Target: a density of 4.21 g/cm³, within 0.01 g/cm³, for Na4CuAuP2 (C2/m). Setting varied: biaxial strain in the (100) plane. Method: PBE in VASP 6.6.1. No setting other than -1.5, 0, +1.5 and +3 % can be run.

The search starts at 0 %, which gives 4.13 g/cm³. The current value is too low, and stretching a crystal usually lowers its density. This points to -1.5 % as the next setting. It gives 4.21 g/cm³. The result lies close enough to 4.21 g/cm³, within the tolerance, and the search is complete.